This section looks for the thickness of a film with (11-20) faces at which the ionisation energy of AlBP2 (P3m1) is 5.592 eV, within 0.050 eV. All runs use PBEsol in VASP. The accessible settings are limited to 3.5, 7, 10.5 and 13.9 Å, and no intermediate values can be run.

Starting at 7 Å, the result is 5.238 eV.

Too low so far. With only one run the direction is unknown, so 3.5 Å is tried next and gives 5.578 eV. This is within the tolerance of the target, and the search ends.